We look for a band gap of 2.066 eV, within 0.100 eV, among 12 crystals of space group R-3. Each candidate gets its own PBEsol calculation in GPAW. All structures come from an earlier relaxation with r2SCAN.

The mean atomic mass is known for every candidate. It is given below:

| candidate | mean atomic mass (u) |
|---|---|
| NbGaCl6 | 46.9 |
| In6WO12 | 56.0 |
| ZnCdC2O6 | 29.8 |
| AlRuBi2O6 | 64.2 |
| CoSnO3 | 45.1 |
| CaZnC2O6 | 22.5 |
| Ca2LaRuO6 | 41.6 |
| NbGaBr6 | 80.3 |
| Si3Ge | 39.2 |
| NbGaF6 | 34.6 |
| WTeO6 | 50.9 |
| TeSO6 | 32.0 |

We rely on a trend seen in crystals of space group R-3. There, the band gap is mostly smaller when the mean atomic mass is higher. The trend applies only to crystals of space group R-3. For the first candidate, TeSO6, the band gap is 1.348 eV. This is too low. The next candidate should have a lower mean atomic mass. CaZnC2O6, at 22.5 u, gives 3.958 eV. A linear estimate from the last two results points to a mean atomic mass of about 29.4 u. The closest candidate left is ZnCdC2O6, with 29.8 u. Its result is 3.158 eV. The range from 29.8 u to 32.0 u is where the wanted mean atomic mass should lie. That range follows from the results so far and the rule that guided the search. It contains no untried candidate. The closest result was 1.348 eV, for TeSO6. The search ends here without a match.